Which of 12 point defects in crystals that contain sulfur has a change in volume per atom of 1.95 % (tolerance 0.10 %)? Candidates are evaluated sequentially with MACE-MPA-0+D3(BJ) in MACE 0.3.16.

Previously calculated distances to the site's neighbours for all candidates are as follows.

| candidate | crystal structure | defect | mean distance to neighbours (Å) |
|---|---|---|---|
| Mo2SBr2 | Cmcm | Cl-doped, cell of 30 atoms | 2.5176 |
| MoSeS | P-6m2 | V-doped, cell of 24 atoms | 2.3761 |
| Ga2In2Se3S | P3m1 | 25% Cd | 2.6151 |
| MoTeS | P-3m1 | As-doped, cell of 24 atoms | 2.5628 |
| Cd4Hg2SeS5 | P3m1 | Al-doped, cell of 36 atoms | 2.3707 |
| SnSeS | P3m1 | P-doped, cell of 36 atoms | 2.5718 |
| SnS2 | CdI2 type | B-doped, cell of 27 atoms | 2.3588 |
| GaIn3Se2S2 | P3m1 | Cl-doped, cell of 32 atoms | 2.5683 |
| Sn2SeS3 | P3m1 | Te-doped, cell of 36 atoms | 2.8613 |
| Cu2AgPS4 | I-42m | Cd-doped, cell of 32 atoms | 2.5072 |
| Sr2SnS4 | Ama2 | 12.5% Cl | 2.9341 |
| Mo2TeSeS2 | P3m1 | Cl-doped, cell of 24 atoms | 2.5407 |

Among point defects in crystals that contain sulfur, previous calculations indicate that those with a larger distance to the site's neighbours mostly have a larger change in volume per atom, which is used to select the next candidate.

Initial candidate: Sr2SnS4 with 12.5% Cl, with 3.17 %. Since the result is too high, the next candidate has a smaller distance to the site's neighbours. Te-doped Sn2SeS3, with 2.8613 Å, gives 1.93 %. As this result lies within tolerance of the target value, this crystal is the one sought.